The density of RhRu5 (Pmm2) is to reach 11.963 g/cm³ within 0.020 g/cm³. The strain along [100] under uniaxial stress needed is found by calculations with PBE in the unnamed plane-wave code. The available settings are limited to 0, +1.5, +3 and +4.5 %.

The first run, at +4.5 %, gives 11.916 g/cm³.

+1.5 % comes next, because the value is too low and stretching a crystal usually lowers its density. It yields 12.100 g/cm³.

The runs at +1.5 % and +4.5 % bracket the target. Next, +3 % between them, giving 12.005 g/cm³.

Neither +3 % nor +4.5 %, the two settings whose results enclose 11.963 g/cm³, is within tolerance. +3 % is closer, giving 12.005 g/cm³. A straight line between them places the target at approximately +3.7 %.

The runs described above, in order:

| strain (%) | density (g/cm³) |
|---|---|
| 4.5 | 11.916 |
| 1.5 | 12.100 |
| 3 | 12.005 |